Aim: find the biaxial strain in the (10-10) plane at which the density of Pd4Se3S5 (R3) reaches 5.931 g/cm³, within 0.007 g/cm³. Calculations with PET-OMat-S in UPET answer this. The choice of setting is limited to 0, +1, +2 and +3 %.

Run 1 is at 0 %. It gives 6.081 g/cm³.

Result so far: too high. From physics, stretching a crystal usually lowers its density. The search therefore continues with +2 %, which gives 5.991 g/cm³.

Drawing a straight line through the last two results points to about +3.3 %. The next run is at +3 %, the nearest possible. It gives 5.932 g/cm³.

This is within the tolerance. The search ends.